At which thickness of a film with (11-20) faces does the density of states near the Fermi level of TaWMo (P3m1) come to 1.23 states/eV per atom, within 0.03 states/eV per atom? The search answers this with PBEsol calculations in VASP 6.6.1. The crystal structures had been relaxed with PBE before these calculations. Calculations are available only at 4.5, 6.8, 9.1 and 11.3 Å.

Run 1 is at 9.1 Å and gives 0.73 states/eV per atom. The target is higher than this. To learn which way to go, a second run is made at 11.3 Å. It yields 0.67 states/eV per atom. The direction was wrong. The next setting is 6.8 Å, on the opposite side. It yields 0.99 states/eV per atom. The value moved toward the target but did not reach it. A run further on, at 4.5 Å, gives 1.22 states/eV per atom. This value is close enough to the target. The search is complete.